**Searching crystals of space group R3m that contain tin for a chosen mean nearest-neighbour distance**

Among 15 crystals of space group R3m that contain tin, one with a mean nearest-neighbour distance of 2.4195 Å within 0.0300 Å is the goal. We compute the mean nearest-neighbour distance candidate by candidate with r2SCAN in VASP.

The table below lists the mean atomic mass of each candidate, which is already known.

```
candidate	mean atomic mass (u)
Sn4Te3S5	84.83
SiSn	73.40
MgSnAs2	73.21
Si3GeSn2C4	44.23
ZnSnAsP	72.50
GeSn	95.67
Si7GeSn2	50.66
MgSnP2	51.24
Ge3Sn2Te4Se	104.47
Cd3Sn2Te4Se	116.40
SiGe2Sn	73.01
MgSnN2	42.76
GeSnPb6C6	107.61
Ti4PdPt3SiSn3	105.61
Ag3Au3Sn2	143.99
```

The choice follows a trend from earlier results for crystals of space group R3m that contain tin: those with a higher mean atomic mass mostly have a larger mean nearest-neighbour distance.

First in line is Ge3Sn2Te4Se, with a calculated mean nearest-neighbour distance of 2.8677 Å.

Too high, so we pick a crystal with a lower mean atomic mass. The choice is MgSnP2, at 51.24 u, which gives 2.4831 Å.

The value lies above the target, and Si3GeSn2C4, with a lower mean atomic mass of 44.23 u, comes next. The calculation yields 2.0100 Å.

The last two results, joined by a straight line, reach the target at a mean atomic mass of about 50.30 u. Next comes Si7GeSn2, the closest left at 50.66 u, which gives 2.3996 Å.

With this result, the search has found the crystal it looks for.